Among 15 sheets that contain selenium, we look for one whose minimum direct gap comes to 0.4 eV, allowing 0.1 eV. The minimum direct gap is obtained with PBE+D3(BJ) in GPAW 26.7.0, candidate by candidate. The table that follows lists the mean nearest-neighbour distance of each candidate, taken from earlier calculations.

| candidate | form | mean nearest-neighbour distance (Å) |
|---|---|---|
| TiSe2 | single layer | 2.549 |
| P2Se3 | 3 layers | 2.306 |
| ZrHf3Se4S4 | single layer | 2.590 |
| Ga3InSe2S2 | 2 layers | 2.421 |
| Bi2Se2S | parallel, Se over Se | 2.873 |
| MoSe2 | parallel, Se over Se | 2.528 |
| MoTeSe | turned 180°, Te over Mo | 2.595 |
| Ga5InSe6 | single layer | 2.488 |
| SnSeS | turned 180°, Se over S | 2.636 |
| SiSeS | turned 180°, Se over Se | 2.375 |
| ZrHf3Se3S5 | 2 layers | 2.575 |
| Bi2Se3 | 3 layers | 2.901 |
| MoSeS | parallel, Se over S | 2.446 |
| In2SeS | parallel, S over Se | 2.593 |
| ZrSeS | turned 180°, S over Zr | 2.598 |

Previous results for sheets that contain selenium indicate that a larger mean nearest-neighbour distance mostly comes with a smaller minimum direct gap. Candidates are chosen with this in mind. The search starts with Bi2Se2S. Its minimum direct gap is 0.8 eV. Above the target as it is, this result calls for a crystal with a larger mean nearest-neighbour distance. The choice falls on Bi2Se3, with 2.901 Å, which gives 0.4 eV. That matches the target of 0.4 eV within the tolerance, so this is the crystal that was looked for.